**Which of the crystals of space group Pmmn that contain palladium has the wanted volume per atom?**

Consider 11 crystals of space group Pmmn that contain palladium. Using PET-OMat-S in UPET, we calculate the volume per atom candidate by candidate until one reaches 14.681 Å³ within 0.200 Å³. For each candidate we already know the mean atomic mass, as shown in the following table.

| candidate | mean atomic mass (u) |
|---|---|
| SrLaPd4Ge4 | 94.27 |
| Pd3Sn | 109.49 |
| FePd3 | 93.78 |
| NiPdSi2 | 55.32 |
| AgPd | 107.15 |
| Ni3Pd | 70.62 |
| Ag2PdSn | 110.22 |
| CoPd | 82.68 |
| VPdPt | 117.48 |
| PdSi | 67.25 |
| NiPd | 82.56 |

To guide the choice, we use what earlier results for crystals of space group Pmmn that contain palladium show, namely that a higher mean atomic mass usually comes with a larger volume per atom.

First we calculate AgPd and obtain a volume per atom of 16.475 Å³.

We are above the target and therefore move to a lower mean atomic mass. For FePd3, at 93.78 u, we find 14.686 Å³.

We have therefore found the crystal we were looking for, after two runs in total.